This search asks which of 9 crystals of two elements has a minimum direct gap of 2.427 eV to within 0.100 eV. Candidates are calculated one by one with LDA+SOC, using Elk 10.4.9. All calculations start from structures relaxed with PBEsol. Each candidate's mean atomic mass is available in advance, as listed below.

```
candidate            mean atomic mass (u)
BP (zinc blende)                    20.89
Mg2C (antifluorite)                 20.21
CsH (rock salt)                     66.96
KH (rock salt)                      20.05
InP (zinc blende)                   72.90
AlP (zinc blende)                   28.98
Be2C (antifluorite)                 10.01
AlN (zinc blende)                   20.49
RbH (rock salt)                     43.24
```

Among crystals of two elements, a higher mean atomic mass has in earlier results mostly gone with a smaller minimum direct gap, and we use this to pick the next candidate.

1. The first candidate is Be2C, and its minimum direct gap comes out as 4.042 eV.
2. Too high, so we pick a higher mean atomic mass. For RbH, with 43.24 u, we get 2.492 eV.

This crystal is the one we were looking for.